Among 15 crystals of space group P3m1, one is sought whose elastic constant C11 equals 173.46 GPa within 20.00 GPa. The candidates are calculated one after the other with PET-OMat-S in UPET.

The values of mean nearest-neighbour distance from earlier calculations are collected in the following table.

```
candidate    mean nearest-neighbour distance (Å)
FeCo4Ni3                                   2.462
Ga2Cu3Ag                                   2.619
TiMoCN                                     2.155
Si2Ge3Sn3                                  2.559
Si2SnPbC2                                  2.136
In3SbAs2                                   2.722
LiAlS2                                     2.243
CuAgAuSn                                   2.636
Zn4TeS3                                    2.389
Hg4TeSeS2                                  2.648
Zr2WMo3N6                                  2.199
Mn3Cu2PtSb3                                2.651
TiMoN                                      2.087
CoNiMo                                     2.542
Ge2SnPb3C2                                 2.452
```

Among crystals of space group P3m1, the elastic constant C11 has in earlier results mostly fallen as the mean nearest-neighbour distance rises, and the search is guided accordingly. The first crystal calculated is Mn3Cu2PtSb3, with a result of 126.96 GPa. The result lies below the target. The next choice is therefore Si2Ge3Sn3, whose mean nearest-neighbour distance of 2.559 Å is smaller. Its result is 83.27 GPa. The result for Si2Ge3Sn3 moved away from the target, contrary to the rule of thumb. The mean nearest-neighbour distance is therefore not all that determines the result. The search continues. Since the value is too low, a candidate with a smaller mean nearest-neighbour distance is chosen, namely Ge2SnPb3C2 (2.452 Å). The calculation gives 75.25 GPa. The value for Ge2SnPb3C2 departs from the target, contrary to expectation from the mean nearest-neighbour distance. Other factors evidently play a part. The search proceeds. As the value falls short of the target, the next candidate should have a smaller mean nearest-neighbour distance. This is LiAlS2, at 2.243 Å, which gives 86.09 GPa. To raise the result, the search moves to a smaller mean nearest-neighbour distance: Si2SnPbC2, with 2.136 Å, gives 160.19 GPa. The search is thus complete: this crystal meets the requirement within the tolerance.